# Finding the biaxial strain in the (001) plane that gives Na2S (antifluorite) a chosen minimum direct gap

At which biaxial strain in the (001) plane does the minimum direct gap of Na2S (antifluorite) reach 3.19 eV, to within 0.01 eV? We answer this with r2SCAN calculations in VASP. Only the settings -1.6, -0.8, 0, +0.8 and +1.6 % are available for runs.

The search begins with a run at 0 %, which gives 3.16 eV.

This is too low, and one run does not tell us which way to go. A second run at -1.6 % gives 3.21 eV.

A straight line through the last two runs reaches the target at about -0.96 %. The nearest available setting is -0.8 %, which gives 3.19 eV.

This meets the target of 3.19 eV within the tolerance, so no further runs are needed. In total the search took three runs.

The runs described above are listed here in the sequence in which they were done.

| strain (%) | minimum direct gap (eV) |
|---|---|
| 0 | 3.16 |
| -1.6 | 3.21 |
| -0.8 | 3.19 |